Which of 12 crystals of three elements has a mean nearest-neighbour distance of 2.4887 Å, within 0.0300 Å? The mean nearest-neighbour distance is calculated for one candidate at a time with MACE-MPA-0 in MACE.

Each candidate is listed below with its mean atomic mass, which is already known.

\begin{tabular}{lr}
\hline
candidate & mean atomic mass (u) \\
\hline
InB3N4 (P-43m) & 25 \\
ZnSiCl6 (R-3) & 38 \\
NaNbO3 (Cmcm) & 33 \\
Pb2As2O7 (Fd-3m) & 61 \\
AlCoCu2 (R3m) & 53 \\
ScZrGa2 (Pmmm) & 69 \\
TaWMo (Fmm2) & 154 \\
Ga4Sb3P (Cm) & 84 \\
Al3BP4 (Cm) & 27 \\
Ca2RuH6 (Fm-3m) & 21 \\
Ca2Cr2O5 (Pbam) & 29 \\
CoAg2Sn (Pm) & 98 \\
\hline
\end{tabular}

Among crystals of three elements, those with a higher mean atomic mass mostly have a larger mean nearest-neighbour distance. The search uses this as a guide.

CoAg2Sn is calculated first. It gives 2.6725 Å. Above the target. The search turns to Ga4Sb3P, whose mean atomic mass is 84 u, a lower value. Its result is 2.5273 Å. Linear estimate from the last two results: mean atomic mass of about 80 u. Nearest remaining candidate: ScZrGa2, at 69 u. Result: 2.9486 Å. The result for ScZrGa2 moved away from the target, against the rule of thumb. The mean atomic mass is not all that counts. As the value exceeds the target, the next candidate should have a lower mean atomic mass. This is Ca2RuH6, at 21 u, which gives 1.9055 Å. A linear estimate from the last two results gives a mean atomic mass of about 48 u. The closest remaining candidate is AlCoCu2, at 53 u. The result is 2.5058 Å. This crystal is the one sought. The search ends.